Worked example: a target Debye temperature among crystals of four elements

Problem: 10 crystals of four elements are candidates for a Debye temperature of 686.5 K, within 10.0 K. We calculate them one by one with PET-OMat-S in UPET. Below, mean nearest-neighbour distance for each candidate, taken from earlier calculations.

| candidate | structure | mean nearest-neighbour distance (Å) |
|---|---|---|
| TaWSi2Ge2 | Amm2 | 2.690 |
| CoNi2Cu2Rh | P3m1 | 2.508 |
| ScAl3Ga2N6 | Cm | 1.933 |
| TaCr2WP4 | Amm2 | 2.383 |
| BaSrHf2O6 | Fm-3m | 2.258 |
| Zr2HfCN2 | P-3m1 | 2.274 |
| TiTaPb2O6 | Pmm2 | 2.137 |
| Mg2CrMoN4 | P-3m1 | 2.087 |
| Ga4SbAsP2 | Cm | 2.434 |
| Ga4SbAs2P | Pmm2 | 2.466 |

Earlier results for crystals of four elements show that a larger mean nearest-neighbour distance mostly goes with a lower Debye temperature. This guides the choice.

1. We start with BaSrHf2O6: 484.7 K.
2. Since the value is too low, ScAl3Ga2N6 follows, its mean nearest-neighbour distance being smaller at 1.933 Å. It yields 682.6 K.

This is the one looked for. It agrees with 686.5 K within the tolerance.